# Screening crystals that contain sulfur for minimum direct gap

Which of 11 crystals that contain sulfur has a minimum direct gap of 0.89 eV, to within 0.10 eV? The minimum direct gap is obtained candidate by candidate from HSE06@PBE calculations in GPAW. The geometries used here come from an earlier relaxation with PBE.

The mean atomic mass of each candidate is already known and is listed below.

| candidate | structure | mean atomic mass (u) |
|---|---|---|
| Zn6Te2SeS3 | P3m1 | 68.6 |
| Ga2TeS | Ima2 | 74.8 |
| Ag2GeS3 | Cmc2_1 | 64.1 |
| Zn2SeS | P-4m2 | 60.4 |
| Zn3CdS4 | P3m1 | 54.6 |
| LiBS2 | R3m | 20.5 |
| Y4S5O | Cm | 53.2 |
| Zn3CdS4 | Amm2 | 54.6 |
| Ga2TeS2 | I4_1md | 66.2 |
| Pb3SeS2 | Imm2 | 127.4 |
| MgZn3S4 | Cm | 43.6 |

For crystals that contain sulfur, previous results show a smaller minimum direct gap in most cases where the mean atomic mass is higher. This relation directs the search. Calculated first, MgZn3S4 has a minimum direct gap of 3.36 eV. This is too high, so a crystal with a higher mean atomic mass is taken next: Pb3SeS2, whose mean atomic mass is 127.4 u. It gives 0.84 eV. The result matches the target of 0.89 eV within the tolerance, so this is the crystal that was looked for.